Which of these 12 crystals of space group P3m1 that contain silver has an elastic constant C12 of 105 GPa, within 3 GPa? I calculate the elastic constant C12 one candidate at a time, with PET-OMat-S in UPET 0.3.1.

Each candidate's formation energy, taken from earlier calculations, is shown below.

```
candidate,formation energy (eV/atom)
TiCuAg,0.092
Co2AgIr,0.209
AgAuPdSn,0.026
NiCuAg,0.171
Co5Ni4Ag,0.110
Al3CoNiAg,-0.349
AlCoAg2,0.042
Ag2RhIr,0.157
In2Ag2Bi,0.048
InAgAu2Sb,-0.068
AlAgS2,-0.695
AgAu3Pd,0.090
```

Among crystals of space group P3m1 that contain silver, a higher formation energy has mostly gone with a higher elastic constant C12 in earlier results. This guides my choice.

Starting with Al3CoNiAg: 98 GPa.

Below target. The next choice is InAgAu2Sb, with a higher formation energy of -0.068 eV/atom, giving 63 GPa.

InAgAu2Sb went the wrong way, contrary to the rule of thumb. The formation energy does not decide everything. The search goes on. To bring the result up, I went to NiCuAg, which has a higher formation energy (0.171 eV/atom). Its result was 104 GPa.

This crystal fits, which ends the search.